Take Ni5Pt (Cmmm). We change its strain along [001] under uniaxial stress until the transverse strain is −0.38 %, within 0.07 %. The calculations are PBE, done in VASP 6.6.1. There are runs at -2, -1, +1 and +2 %. Those are the only settings we can use.

The search begins at +2 %, which gives −0.69 %.

Right now we are too low. From physics, a crystal that is stretched in one direction usually shrinks across it. So the next run should use +1 %. That run gives −0.36 %.

This is close enough to −0.38 %. We are done, after two runs.

Between the runs, interpolation gives about +1.06 % for a value of exactly −0.38 %.